# Which of the crystals that contain tellurium has the wanted longitudinal speed of sound

Which of 9 crystals that contain tellurium has a longitudinal speed of sound of 3.522 km/s, within 0.040 km/s? The longitudinal speed of sound is calculated for one candidate at a time. The calculations use Stillinger-Weber in LAMMPS 22 Jul 2025. For each candidate, the mean nearest-neighbour distance has already been calculated. The values are collected below.

```
candidate	structure	mean nearest-neighbour distance (Å)
ZnCd3Te2SeS	Pmm2	2.566
Zn2Hg2Te3S	Pm	2.570
Zn2CdTe3	P3m1	2.663
Zn3CdTeSe2S	Cm	2.464
ZnCd2Te3	Imm2	2.701
Cd3TeSeS	Imm2	2.619
Cd3Te2S	P3m1	2.659
Cd4TeSeS2	P1	2.572
Zn5Te2Se2S	Cm	2.463
```

Earlier results for crystals that contain tellurium show a trend. Those with a larger mean nearest-neighbour distance mostly have a lower longitudinal speed of sound. This guides the choice. The search begins with Cd4TeSeS2. The longitudinal speed of sound is 4.193 km/s. That is too high. So the next crystal should have a larger mean nearest-neighbour distance. The choice is Zn2CdTe3, with a mean nearest-neighbour distance of 2.663 Å. It gives 3.665 km/s. Draw a straight line through the last two results. It reaches the target near a mean nearest-neighbour distance of 2.688 Å. The closest remaining candidate is ZnCd2Te3, with 2.701 Å. Its result is 3.523 km/s. This is the crystal we were looking for.